Exercise: find the biaxial strain in the (0001) plane for which the band gap of AlGaIn2O6 (P-6m2) equals 1.76 eV to within 0.01 eV. We use PBEsol, as implemented in Quantum ESPRESSO. Runs are possible only at the settings -0.5, 0, +0.5 and +1 %.

Step 1: run at 0 %. The value is 1.80 eV. We are above the target. To find the direction, we make a second run at +1 %. It yields 1.72 eV.

The linear estimate is +0.50 %. Of the available settings, +0.5 % is nearest. It yields 1.76 eV. That is close enough to 1.76 eV. No further run is needed.